**Picking out a crystal of wanted band gap from crystals of space group C2**

We search 11 crystals of space group C2 for one with a band gap of 1.5 eV, within 0.2 eV, computing candidates one by one with PBEsol in CP2K. The structures had been relaxed beforehand with PBE. Each candidate's mean atomic mass is known beforehand and given below.

```
candidate         mean atomic mass (u)
YScSi2O7                            27
Al2AsP                              40
LaLuNb2O8                           52
Ta3Si4Ge2                           89
Sc2Ta2Al3GaSi4                      60
ScGaSi2O7                           26
Y2Sc4Al3GaIn2N12                    38
Zr2Hf4C5N                           81
SnSiO4                              35
Si6Ge5Sn2C3                         50
ZrTiSi3Ge                           49
```

For crystals of space group C2, earlier results mostly pair a higher mean atomic mass with a smaller band gap. Candidates are picked with this in mind.

Starting from Sc2Ta2Al3GaSi4, the calculated band gap is 0.0 eV. The value lies below the target. Next is Al2AsP, whose mean atomic mass of 40 u is lower, and it gives 1.4 eV. Here the search ends, since this is the crystal that was looked for.